Aim: find the pressure at which ScInO3 (R32) has a lattice parameter a of 5.4540 Å, within 0.0030 Å, using MACE-MPA-0 in MACE. Settings are limited to 0, 2, 4, 6 and 8 GPa.

The search starts at 8 GPa, which gives 5.3868 Å. The current result is too low. This points to 4 GPa, because pressure usually shortens the lattice parameters, and the run at 4 GPa gives 5.4183 Å. The linear estimate from the last two runs is about −0.5 GPa, so the next run is at 0 GPa, the nearest setting: 5.4543 Å. This is within tolerance of the target, so the search ends.